Goal: among 10 crystals that contain phosphorus, find one with a minimum direct gap of 1.315 eV (tolerance 0.040 eV). Each candidate is calculated separately in VASP at the G0W0@r2SCAN level. Structures used here were first relaxed at the r2SCAN level.

The mean atomic mass, already known, is listed for each candidate:

```
candidate,mean atomic mass (u)
Al6Sb3As2P (Cm),59
Al6SbAsP4 (C222),40
Al7Sb2As2P3 (R3m),48
InP (zinc blende),73
Al2Ga3P5 (Imm2),42
GaIn4As2P3 (Imm2),77
ScPO4 (Cmmm),23
Ga6SbAsP4 (C222),62
Ga4AsP3 (R3m),56
Al3Ga2As4P (Imm2),55
```

Among crystals that contain phosphorus, a higher mean atomic mass mostly goes with a smaller minimum direct gap, according to earlier results. The choice follows this. For GaIn4As2P3, taken first, the minimum direct gap is 0.971 eV. The result lies below the target. The next candidate therefore has a lower mean atomic mass: InP, at 73 u, which gives 1.343 eV. That matches. Search done after two runs.